We want to find the share of In replaced by Ga at which ScIn3O6 (R3) has a lattice parameter a of 5.442 Å, give or take 0.030 Å. To get there, we run PBEsol in SIESTA. Keep in mind that the choices are 0, 33.3, 66.7 and 100 %. We can't do a run at any other setting.

First try: 33.3 %, which gives 5.367 Å. We're under the target. To see which way things go, we try 100 %, and that gives 5.114 Å.

A linear estimate based on the last two runs says about 14 %. The nearest setting we have is 0 %, giving 5.501 Å. No available setting hits the target. The results for 0 % and 33.3 %, which are next to each other, lie on either side of 5.442 Å, but both fall outside the tolerance. The closest is 0 %, with 5.501 Å. Linear interpolation between them gives about 15 %.